### Matching a set transverse strain for CrSi2 (P6_422) by varying the strain along [0001] under uniaxial stress

Runs with r2SCAN in GPAW are used to determine the strain along [0001] under uniaxial stress at which CrSi2 (P6_422) has a transverse strain of 0.25 %, within 0.05 %. Calculations are available only at -2.4, -1.2, +1.2 and +2.4 %.

The initial calculation, at -2.4 %, returns 0.55 %. At this stage the result is too high. It is known that a crystal that is stretched in one direction usually shrinks across it, so the search moved to -1.2 %, which gave 0.27 %. The result is within the tolerance, and no further runs are needed.